**Lattice parameter a among crystals of the CsCl type**

Among 9 crystals of the CsCl type, one is sought whose lattice parameter a equals 4.2354 Å, to within 0.0400 Å. Candidates are calculated one after another with PBE, using Quantum ESPRESSO.

The following table lists the candidates together with their mean atomic mass, which is already known.

```
candidate  mean atomic mass (u)
TlCl                     119.91
AlIr                     109.60
MnCo                      56.94
RbF                       52.23
FeNi                      57.27
InCl                      75.13
TiIn                      81.34
ZrTi                      69.55
BaCd                     124.87
```

Earlier results for crystals of the CsCl type show that those with a higher mean atomic mass mostly have a larger lattice parameter a, and this tendency guides the choice of candidates.

For ZrTi, the first candidate, the lattice parameter a is found to be 3.4190 Å.

This result is too low, so a crystal with a higher mean atomic mass is taken next: TlCl, whose mean atomic mass is 119.91 u. It gives 3.8937 Å.

Because this value is below the target, the next calculation concerns BaCd, whose mean atomic mass is higher, at 124.87 u. It returns 4.2425 Å.

This crystal is therefore the one sought, and the search concludes.